### Finding the share of Ti replaced by Sn at which TiSiO4 (P2) reaches a set formation energy

This search varies the share of Ti replaced by Sn for TiSiO4 (P2). The target formation energy is -2.97 eV/atom, within 0.04 eV/atom. Each run is a calculation with PBEsol in VASP. The available settings are 0, 33.3, 66.7 and 100 %. No other setting can be run.

The first run, at 66.7 %, gives -2.39 eV/atom. This is too high. The direction is not yet known, so a second run is made at 0 %. It gives -2.95 eV/atom. This lies within the tolerance. The search is complete after two runs.